The aim is to find the share of Hf replaced by Zr at which the density of HfO2 (P2_1/c) comes to 5.8 g/cm³, within 0.2 g/cm³. Calculations with PBEsol in VASP are used for this. The runs are restricted to the settings 0, 25, 50, 75 and 100 %. Intermediate values cannot be computed.

Starting at 25 %, the result is 9.2 g/cm³.
The result exceeds the target. To find which way to go, a further run is made at 0 %, which gives 10.3 g/cm³.
The change moved away from the target. A run on the other side, at 50 %, gives 8.1 g/cm³.
The change was in the right direction but too small. A run further on, at 75 %, gives 6.9 g/cm³.
A straight line through the last two runs reaches the target at about 98 %. The nearest setting available is 100 %, which gives 5.9 g/cm³.
This meets the target: at 100 %, the value is 5.9 g/cm³. In all, five runs were made.